Goal: the shear strain between [001] and [100] at which the minimum direct gap of LaYAl2O6 (Imm2) reaches 3.76 eV, within 0.01 eV. Calculations use PBEsol in SIESTA 5.4.2. Calculations can be done for 0, +1.8, +3.6 and +5.4 % and for no other settings.

Run 1, at 0 %: 4.05 eV. An extreme setting was used for the first run. The value it gave was too high. The search can only move one way from there. +1.8 % came next. It gave 4.00 eV. Right direction, too short a step. Next: +3.6 %. Result: 3.90 eV. Drawing a straight line through the two latest runs points to about +6.1 %. So the next run is at +5.4 %, which gives 3.76 eV. This is close enough. The search is complete after four runs.

All runs are listed below in the order they were made.

| strain (%) | minimum direct gap (eV) |
|---|---|
| 0 | 4.05 |
| 1.8 | 4.00 |
| 3.6 | 3.90 |
| 5.4 | 3.76 |